The task: find the biaxial strain in the (001) plane that gives ScAl (CsCl type) a volume per atom of 19.37 Å³, within 0.01 Å³. We calculate with MACE-MPA-0 in MACE 0.3.16. We can run the calculation only at -1.5, -1, -0.5 and 0 %.

The first run, at 0 %, gives 19.56 Å³. Our current result is too high. Because stretching a crystal usually gives it more volume, we choose -1 % next. That run gives 19.38 Å³. This meets the target. At -1 % the value is 19.38 Å³, close enough to 19.37 Å³. The search takes two runs.